The aim is a maximum zone-centre phonon frequency without LO shift of 176.3 cm⁻¹ (within 20.0 cm⁻¹) among 13 crystals of two elements. MACE-MPA-0 calculations in MACE 0.3.16 treat one candidate at a time.

Previously calculated values of the mean nearest-neighbour distance for all candidates are collected in the table that follows.

```
candidate    structure  mean nearest-neighbour distance (Å)
CdCo            P6/mmm                                 2.63
CoH          rock salt                                 1.84
Cr3Ga            Pm-3n                                 2.37
CuBi         NiAs type                                 2.72
Nb3W            P4/mmm                                 2.83
Cr2Cl5            C2/c                                 2.38
Zn5Pt3            Pmm2                                 2.63
NiRu2             C2/m                                 2.56
TaZn2      cubic Laves                                 2.65
CsI          rock salt                                 3.87
Ta3Cu4          I4/mmm                                 2.63
NbN            WC type                                 2.23
AlN           wurtzite                                 1.90
```

Earlier results for crystals of two elements indicate that those with a larger mean nearest-neighbour distance mostly have a lower maximum zone-centre phonon frequency without LO shift, which is used to guide the search.

1. We begin with Cr2Cl5, obtaining 302.1 cm⁻¹.
2. A larger mean nearest-neighbour distance is needed, and CuBi (2.72 Å) is calculated next, returning 163.9 cm⁻¹.

Matching the target of 176.3 cm⁻¹, this crystal is the one sought, found after two runs.